This section seeks, among 12 crystals of three elements, a crystal whose Debye temperature equals 84.6 K to within 20.0 K, with each candidate calculated in turn using optB88-vdW as implemented in SIESTA.

Earlier calculations have already provided the mean nearest-neighbour distance for every candidate, and these values are collected below.

```
candidate,structure,mean nearest-neighbour distance (Å)
YAlN2,P3m1,2.022
V6NiCu,Pm-3,2.391
LaGaO3,cubic perovskite,2.123
Sn4Se3S,Pm-3m,3.037
Li2AgI3,Cmc2_1,2.794
Mg3ZnO4,Cmmm,2.124
Pb4Se3S,Pm-3m,3.101
Mg3ZnO4,Pm-3m,2.137
YGaN2,R-3m,2.285
KHgCl3,cubic perovskite,2.884
Sc4GeTe7,P-3m1,2.907
GaInAs2,P-4m2,2.564
```

Among crystals of three elements, a larger mean nearest-neighbour distance has mostly gone together with a lower Debye temperature in earlier results, which provides a guide for the search.

1. The search begins with YGaN2, whose Debye temperature comes out as 376.0 K.
2. With the value too high, the next choice is Li2AgI3, which has a larger mean nearest-neighbour distance of 2.794 Å and gives 97.6 K.

This crystal thus meets the target of 84.6 K, which concludes the search.